Searching among crystals of space group P4mm for a target volume per atom

To find the crystal among 10 crystals of space group P4mm whose volume per atom is 15.253 Å³, within 0.200 Å³, the candidates were calculated one by one with Quantum ESPRESSO 7.5 at the PBEsol level. The mean atomic mass of every candidate is already known and is listed in the table below.

```
candidate    mean atomic mass (u)
BaCaTi2O6                   36.91
TaSiGe                      93.89
Sc2GaInN4                   41.31
TiAlCoPt                    82.22
ScFeO3                      29.76
NbRu2Mo                     97.75
MnFeNi3Pd3                  75.77
Ti2Ta2NiRu5                102.17
BaPd2SbP                   100.58
ScAl2GaN4                   28.08
```

Among crystals of space group P4mm, previous results suggest that when the mean atomic mass is higher, the volume per atom is mostly larger too, so this relation was used to select candidates.

The first calculation was done for ScAl2GaN4, and the result is 9.405 Å³. Since the result is too low, I chose a crystal with a higher mean atomic mass next, namely TiAlCoPt (82.22 u), and it gives 13.533 Å³. The value is below the target, so the search moves to a candidate with a higher mean atomic mass. This is NbRu2Mo, whose mean atomic mass is 97.75 u, and it gives 15.166 Å³. This value is sufficiently close to the target, so this crystal is the one the search was aiming for.